Picking one of the crystals that contain gold by its band gap

Question: which of 10 crystals that contain gold reaches a band gap of 1.27 eV, within 0.09 eV? Candidates are taken one by one and calculated with HSE06 in VASP.

From previous calculations, the mean nearest-neighbour distances of the candidates are:

| candidate | structure | mean nearest-neighbour distance (Å) |
|---|---|---|
| ScAuTe2 | R-3m | 2.659 |
| Ga2Au2TeS3 | C2 | 2.366 |
| Au3Rh | Cu3Au type | 2.858 |
| AgAu | CsCl type | 2.847 |
| Ca2AuAs | Heusler | 3.146 |
| GaAuHg2Te4 | I-4 | 2.715 |
| LaAuTe2 | Pnnm | 2.765 |
| Au2SiPbS4 | I222 | 2.289 |
| LaAlAu2O4 | C2/m | 1.997 |
| GaAuS2 | R-3m | 2.331 |

In previous results for crystals that contain gold, the band gap is mostly smaller when the mean nearest-neighbour distance is larger. That trend guides which candidate to try.

We start with Au3Rh. Its band gap comes out as 0.00 eV. The result is too low. We move to a crystal with a smaller mean nearest-neighbour distance, Ga2Au2TeS3 (2.366 Å), which gives 1.62 eV. That is above the target, so the next candidate has a larger mean nearest-neighbour distance: ScAuTe2, at 2.659 Å. It gives 1.11 eV. Summary after three runs: the wanted crystal should have a mean nearest-neighbour distance somewhere between 2.366 Å and 2.659 Å, going by the results and the rule behind the search. The untried candidates all lie outside this range, so the search ends here. The closest value obtained was 1.11 eV, for ScAuTe2.